At which strain along [100] under uniaxial stress would the uniaxial stress of ZrNbN2 (P4/mmm) come to −5.08 GPa, within 0.50 GPa? We answered this with PBE runs in VASP. Runs were possible only at -1.5, -0.75, +0.75 and +1.5 %.

We started at +1.5 %, which gave 4.58 GPa. The value was too high. Since more stretching needs more tensile stress, the next run used +0.75 %, which gave 2.40 GPa. From a straight line through the last two points, the target lay at about −1.82 %. The run at −1.5 %, the nearest setting, gave −5.04 GPa. This met the target: at −1.5 %, the result was −5.04 GPa, reached in three runs.